We determine at what biaxial strain in the (100) plane the density of KLaHfTiO6 (Pmm2) comes to 6.14 g/cm³ within a tolerance of 0.02 g/cm³. The calculations are carried out with MACE-MPA-0 in MACE 0.3.16. Within the present set of calculations, the setting can take only the values -1.2, 0, +1.2 and +2.4 %, and values in between are not accessible.

Starting at 0 %, we obtain 6.24 g/cm³.
As the current result is too high and stretching a crystal usually lowers its density, the search continues on the side this indicates, with +1.2 %. That run gives 6.13 g/cm³.
With this value inside the tolerance, the search is complete after two runs.